Among 13 crystals that contain caesium, I want the one whose longitudinal speed of sound comes to 2.306 km/s within 0.050 km/s. The longitudinal speed of sound is calculated with PET-MAD-S 1.6 in UPET, candidate by candidate.

Known mean atomic mass of each candidate:

| candidate | mean atomic mass (u) |
|---|---|
| Cs2Pt3S4 (Fmmm) | 109 |
| Cs2BiSbTe4 (C2/m) | 138 |
| Cs2LiGaHF5 (Cm) | 44 |
| Cs2IBr (P4/mmm) | 118 |
| CsReN2F2 (C2/c) | 64 |
| Cs4Hg2Te3S (Pm) | 135 |
| CsCdIF2 (Pmmm) | 82 |
| Cs3RbLi2In2I12 (R3m) | 113 |
| Cs2PtClF5 (I4mm) | 66 |
| Cs4Ca4SbAs2P (I4mm) | 83 |
| CsNaGeF6 (F-43m) | 38 |
| CsTiTlF6 (P3m1) | 55 |
| Cs4Au4I7Br5 (Cmm2) | 130 |

In earlier results for crystals that contain caesium, mean atomic masses and longitudinal speeds of sound mostly move in opposite directions, a higher mean atomic mass with a lower longitudinal speed of sound. That guides which candidate I try. For Cs2Pt3S4, the first candidate, the longitudinal speed of sound is 2.527 km/s. Above target, so I go to Cs4Au4I7Br5, with a higher mean atomic mass of 130 u, and get 2.128 km/s. Linear estimate: a mean atomic mass of about 121 u. Among the remaining crystals Cs2IBr comes closest at 118 u. It gives 2.340 km/s. This is the crystal sought. Search finished after three runs.